It is asked at which pressure the minimum direct gap of B2PN (Cmm2) reaches 2.310 eV, within 0.020 eV. The question is answered by calculations with PBEsol0 in VASP. Prior to these calculations, the structures had been relaxed with r2SCAN+D3(BJ). The settings open to calculation are restricted to 0, 1, 2, 3 and 4 GPa.

The first run, at 4 GPa, gives 2.235 eV. The first run was made at the outermost setting available, and the value it gave lies below the target. Only settings on one side therefore remain, and the next run is made at 2 GPa, which gives 2.390 eV.

If the last two runs are joined by a straight line, the target is reached at about 3.0 GPa. The nearest setting that can be used is 3 GPa, where the value is 2.309 eV. This is within the tolerance, and the search ends.